Target: a volume per atom of 20.94 Å³ ± 0.02 Å³ for Al4AsP3 (Amm2). Parameter varied: strain along [010] under uniaxial stress. Method: rSCAN, GPAW 26.7.0. Calculations can be carried out at the following settings only: -1.2, 0, +1.2 and +2.4 %.

At 0 % the first result is 21.06 Å³.

At this stage the result is too high, and stretching a crystal usually gives it more volume. Setting −1.2 % is therefore run next. It gives 20.93 Å³. This is within the tolerance, and the search ends.